Adjusting the pressure to reach a target lattice parameter c in HfVW2N2 (P4mm)

At which pressure does the lattice parameter c of HfVW2N2 (P4mm) reach 7.555 Å, within 0.004 Å? To answer this I ran calculations with PET-OMat-S in UPET. Runs are possible only at the following settings: 0, 2, 4, 6 and 8 GPa.

A first run at 0 GPa gave a value of 7.607 Å. It is known that pressure usually shortens the lattice parameters. As the value was too high, the next run used 2 GPa, and the result was 7.588 Å. The last two runs, joined by a straight line, suggest about 5.5 GPa. At 6 GPa, the nearest setting available, the result was 7.553 Å. With this result the target is met within the tolerance, after three runs.